Target for this search: a shear modulus of 20 GPa, within 3 GPa, among 10 crystals of space group Pmm2. The candidates are calculated one by one with MACE-MPA-0 in MACE.

The volume per atom of each candidate is known from earlier calculations and is listed below.

| candidate | volume per atom (Å³) |
|---|---|
| GaTlAsP | 25.7 |
| ScHf2Nb | 21.4 |
| TiSi2Ge4SnO16 | 9.7 |
| Sr2ZrHfO6 | 14.6 |
| TiNbCN | 10.9 |
| InCuAg2 | 17.7 |
| In3Au3Sb2 | 26.3 |
| AgIrW2 | 15.6 |
| Si11Ge | 20.7 |
| FeNi6Pt | 11.7 |

Earlier results for crystals of space group Pmm2 show that those with a larger volume per atom mostly have a lower shear modulus. This trend guides the choice of candidates here.

1. First, TiNbCN was calculated, giving 87 GPa.
2. Too high. Following the rule of thumb, ScHf2Nb was chosen next for its larger volume per atom of 21.4 Å³, and it gave 37 GPa.
3. Drawing a straight line through the previous two results pointed to a volume per atom of about 25.0 Å³. Among those left, GaTlAsP (25.7 Å³) was closest. Its result was 21 GPa.

The result matches the target of 20 GPa, so this is the crystal that was looked for. The search took three runs.